**Selecting a crystal by minimum optical phonon frequency from crystals of space group P3m1**

Which of 13 crystals of space group P3m1 has a minimum optical phonon frequency of 30.0 cm⁻¹, within 3.0 cm⁻¹? The minimum optical phonon frequency is calculated with PBE in Quantum ESPRESSO, one candidate at a time. From earlier calculations, the candidates have the following values of bulk modulus:

\begin{tabular}{lr}
\hline
candidate & bulk modulus (GPa) \\
\hline
Ti3Pt3SiGe2 & 154.68 \\
LuBiO3 & 134.05 \\
Be3HgS4 & 76.56 \\
Cd2TeSe & 39.52 \\
Al3As2P & 71.54 \\
In3As2P & 51.97 \\
AlB2PN2 & 203.53 \\
MgZn2CdS4 & 61.49 \\
LaBiS3 & 53.53 \\
MgZnCdO3 & 103.39 \\
LaLuSO2 & 41.13 \\
TiSi3C4 & 192.18 \\
AlGaPN & 100.94 \\
\hline
\end{tabular}

The search is guided by a trend seen in earlier results for crystals of space group P3m1: where the bulk modulus is higher, the minimum optical phonon frequency is mostly higher as well. Starting with AlGaPN, the result is 112.1 cm⁻¹. This is too high, so the next candidate has a lower bulk modulus: Cd2TeSe, at 39.52 GPa. It gives 30.2 cm⁻¹. This is the crystal that was looked for, and the search stops here.